For BaSrTi2O6 (P4/mmm), the band gap should be 2.180 eV, within 0.007 eV. Which pressure gives this? r2SCAN calculations in VASP are used to find out. All structures had been relaxed with PBE first. That is a different method from the one used here. Runs are possible only at 0, 3, 6 and 12 GPa.

Start at 6 GPa. The result is 2.220 eV.

The result is too high. To find which way to go, the next run is at 0 GPa. It gives 2.144 eV.

From the last two runs, a straight line puts the target at about 2.8 GPa. The nearest setting is 3 GPa. There we get 2.183 eV.

This meets the target 2.180 eV. No further runs are needed.